A worked example: screening point defects in crystals that contain oxygen by change in volume per atom

Among 12 point defects in crystals that contain oxygen, we look for one whose change in volume per atom comes to −3.78 %, allowing 0.90 % either way. We calculate the change in volume per atom with HSE06 in VASP 6.6.1, one crystal at a time. The following table gives one value per candidate: its distance to the site's neighbours, as found in earlier calculations.

```
candidate  crystal structure                      defect  mean distance to neighbours (Å)
Bi2TeO2               I4/mmm                      25% Sb                           2.1297
InGaZnO4                 R3m  Sb-doped, cell of 28 atoms                           2.2742
ZrO2                P4_2/nmc  Mo-doped, cell of 24 atoms                           1.9781
MgGeO3                   R-3                     16.7% S                           2.5179
GeO2                  rutile                      25% Pb                           2.0914
Sr2TiO4               I4/mmm                    12.5% Se                           3.0253
Sc2Si2O7                C2/m   Y-doped, cell of 33 atoms                           2.2790
Ba3V2O8                 R-3m                     12.5% P                           2.2582
InAgO2                  R-3m  Hg-doped, cell of 28 atoms                           2.3469
Bi2SeO2               I4/mmm                      20% Te                           3.5781
Ta2O5                   Pmmn                      25% Cr                           1.9195
YGaO3                 P6_3cm  Cd-doped, cell of 30 atoms                           2.1794
```

Earlier calculations on point defects in crystals that contain oxygen show a trend that guides our choice: crystals of this kind with a larger distance to the site's neighbours mostly have a larger change in volume per atom.

The first candidate is GeO2 with 25% Pb. Its change in volume per atom comes out as 12.06 %. To bring the value down, a crystal with a smaller distance to the site's neighbours is needed. Ta2O5 with 25% Cr, with a distance to the site's neighbours of 1.9195 Å, gives −3.60 %. That is within the tolerance, which means we have found the crystal we wanted.